Candidates among crystals of two elements with a prescribed minimum optical phonon frequency

Which of 10 crystals of two elements has a minimum optical phonon frequency of 26 cm⁻¹, within 6 cm⁻¹? Candidates were calculated one after another with PBEsol in VASP. The bulk modulus of each candidate, known from earlier calculations, is listed in the following table.

| candidate | structure | bulk modulus (GPa) |
|---|---|---|
| InCl | Cmcm | 21.86 |
| AlAg | P4/nmm | 102.44 |
| TcSi | P2_13 | 247.79 |
| PbCl2 | Pnma | 28.83 |
| Nb3Al | Fm-3m | 170.63 |
| InAs | Pa-3 | 55.06 |
| Rh2O3 | R-3c | 257.25 |
| Sr2N | R-3m | 27.49 |
| Al4Pt | I4/mmm | 109.93 |
| ZrPd2 | I4/mmm | 170.83 |

In earlier results for crystals of two elements, those with a higher bulk modulus were mostly found to have a higher minimum optical phonon frequency, and the candidates were selected accordingly.

For Rh2O3, the first candidate, the calculated minimum optical phonon frequency is 201 cm⁻¹.

With the value above the target, we turned to InCl, whose bulk modulus is lower at 21.86 GPa, giving 24 cm⁻¹.

The search among crystals stopped here, with the sought crystal identified after two runs.